The target is a volume per atom of 16.97 Å³ for ZrTiSi2Ge2 (C2), within 0.04 Å³. The setting to vary is the biaxial strain in the (001) plane. Each run uses PET-OMat-S in UPET. Only the following settings can be computed: 0, +1, +2 and +3 %.

A run at 0 % comes first. It returns 16.46 Å³. The value so far is too low. We know that stretching a crystal usually gives it more volume. The next setting is therefore +2 %. It gives 16.99 Å³. This matches the target of 16.97 Å³ within the tolerance. The search ends after two runs. Interpolated between runs, the exact target of 16.97 Å³ lies near +1.92 %.